One candidate at a time, calculations with r2SCAN in the unnamed plane-wave code determine the surface energy until one of 13 films with (11-20) faces gives 0.372 J/m² within 0.080 J/m².

The following table gives the mean nearest-neighbour distance of each candidate from earlier calculations.

<table>
<tr><th>candidate</th><th>crystal structure</th><th>film</th><th>mean nearest-neighbour distance (Å)</th></tr>
<tr><td>TaMoCN(11-20)</td><td>P-6m2</td><td>7.2 Å</td><td>2.0609</td></tr>
<tr><td>AlGaAsN(11-20)</td><td>P3m1</td><td>3.6 Å</td><td>1.9503</td></tr>
<tr><td>ScInCdO4(11-20)</td><td>R3m</td><td>3.4 Å</td><td>2.0450</td></tr>
<tr><td>GeSn4Te4Se(11-20)</td><td>R3m</td><td>8.7 Å</td><td>2.8454</td></tr>
<tr><td>Ga2AsP(11-20)</td><td>R3m</td><td>5.9 Å</td><td>2.3636</td></tr>
<tr><td>Al3InBAs5(11-20)</td><td>R3m</td><td>5.9 Å</td><td>2.3176</td></tr>
<tr><td>Mg2ZnO3(11-20)</td><td>P-3m1</td><td>9.0 Å</td><td>2.0271</td></tr>
<tr><td>InN(11-20)</td><td>wurtzite</td><td>3.6 Å</td><td>2.0542</td></tr>
<tr><td>ZnHgTeSe(11-20)</td><td>P3m1</td><td>4.3 Å</td><td>2.4944</td></tr>
<tr><td>Zn4CdTeSe4(11-20)</td><td>R3m</td><td>4.1 Å</td><td>2.4177</td></tr>
<tr><td>In2CO(11-20)</td><td>P3m1</td><td>5.6 Å</td><td>2.1344</td></tr>
<tr><td>Zr2TaSiC4(11-20)</td><td>P3m1</td><td>6.8 Å</td><td>1.9954</td></tr>
<tr><td>NbN(11-20)</td><td>WC type</td><td>4.4 Å</td><td>2.1130</td></tr>
</table>

The search relies on a trend from earlier results for films with (11-20) faces: where the mean nearest-neighbour distance is larger, the surface energy is mostly lower.

The first result, for ZnHgTeSe(11-20), is 0.099 J/m².

That is too low, so the next candidate has a smaller mean nearest-neighbour distance: Zn4CdTeSe4(11-20), with a mean nearest-neighbour distance of 2.4177 Å. It gives 0.245 J/m².

A straight line through the last two results reaches the target at a mean nearest-neighbour distance near 2.3510 Å. Nearest among those left is Ga2AsP(11-20) (2.3636 Å), with a result of 0.846 J/m².

The search ends without a match. The results so far and the rule that guides the search place the wanted crystal at a mean nearest-neighbour distance between 2.3636 Å and 2.4177 Å, but no untried candidate falls in that range. The closest result belongs to Zn4CdTeSe4(11-20), at 0.245 J/m².